From a set of 12 crystals of space group Fm-3m, a crystal with a minimum direct gap of 3.063 eV (tolerance 0.100 eV) is sought. The calculations are carried out with TPSS in VASP 6.6.1, for one candidate at a time. All structures used here were previously relaxed with PBEsol. The following table lists the candidates together with their mean atomic mass, which is already known.

```
candidate  mean atomic mass (u)
ScPb2SbO6                    68
BaTi2SnO6                    45
ScPb2BiO6                    76
Cs3TlCl6                     82
LaAl2BiO6                    50
SrTi2SnO6                    40
Sr2YVO6                      41
Cs3GaCl6                     68
CaTi2SnO6                    35
Ba2ZrTiO6                    51
Cs3BiCl6                     82
LaYAl2O6                     38
```

Among crystals of space group Fm-3m, earlier results indicate that a higher mean atomic mass mostly goes with a larger minimum direct gap. The choice of candidates follows this trend. Calculated first, ScPb2SbO6 gives a minimum direct gap of 2.767 eV. This lies below the target. With its higher mean atomic mass of 76 u, ScPb2BiO6 is calculated next and gives 2.171 eV. The calculation for ScPb2BiO6 does not follow the rule of thumb, as the result moves away from the target. Other factors besides the mean atomic mass therefore play a part, and further candidates are examined. With the value too low, Cs3TlCl6 is chosen next for its higher mean atomic mass of 82 u. The calculation returns 3.039 eV. This crystal therefore meets the target of 3.063 eV within the tolerance and is the one sought.